The target is a minimum direct gap of 4.13 eV for LaYH6O6 (P-6), with an accepted deviation of 0.01 eV. The required biaxial strain in the (0001) plane is found from a series of MS2 calculations in VASP. No setting other than -2.4, -1.2, 0, +1.2 and +2.4 % can be used in a run.

The first run is made at 0 % and gives 4.06 eV. The result is too low, and one run does not show which way the setting should be changed. A second run is therefore made at -2.4 %, giving 4.13 eV. The target is thereby met within the tolerance, so no further runs are made.